Screening crystals that contain gallium for a target shear modulus

The question addressed is which of 12 crystals that contain gallium reaches a shear modulus of 51.0 GPa, within 2.0 GPa. The shear modulus is obtained candidate by candidate from SevenNet-l3i5 calculations in SevenNet. The candidates and their volume per atom, as known from earlier calculations, are given in the table below.

\begin{tabular}{lrr}
\hline
candidate & structure & volume per atom (Å³) \\
\hline
AlGa2Cd3Bi3Te3 & Cm & 34.992 \\
GaInSe2 & P4/mmm & 24.052 \\
Ga5SbAs3P & R3m & 24.190 \\
La2ScGaO6 & Fm-3m & 12.677 \\
AlGaIn3As5 & Cm & 27.195 \\
ScAlGaInS6 & R3 & 20.042 \\
Ga2Au & antifluorite & 20.023 \\
AlGaBi2 & P3m1 & 33.454 \\
Al3Ga3PN5 & P1 & 12.362 \\
AlGaInAs3 & Cm & 25.611 \\
Zn2GaIn3O8 & Cm & 12.847 \\
Ga4In4As3P5 & Cm & 24.653 \\
\hline
\end{tabular}

Earlier results for crystals that contain gallium show that those with a larger volume per atom mostly have a lower shear modulus. This guides the choice of candidates.

Starting with Ga5SbAs3P, one obtains a shear modulus of 28.9 GPa.

As the result falls short of the target, the next candidate should have a smaller volume per atom. Zn2GaIn3O8, at 12.847 Å³, is chosen and yields 50.4 GPa.

Accordingly, this is the crystal sought, and the search is concluded.